# Finding the biaxial strain in the (001) plane that sets the mean nearest-neighbour distance of SiSn (Pmma)

We look for the biaxial strain in the (001) plane that brings the mean nearest-neighbour distance of SiSn (Pmma) to 2.549 Å. A deviation of 0.002 Å is allowed. The method is r2SCAN, in VASP 6.6.1. Runs are possible only at 0, +1.2, +2.4 and +3.6 %.

We begin at 0 % and get 2.521 Å.
So far the value is too low. Since stretching a crystal usually moves its atoms apart, we move to +2.4 %. The result is 2.549 Å.
That is close enough. The search took two runs.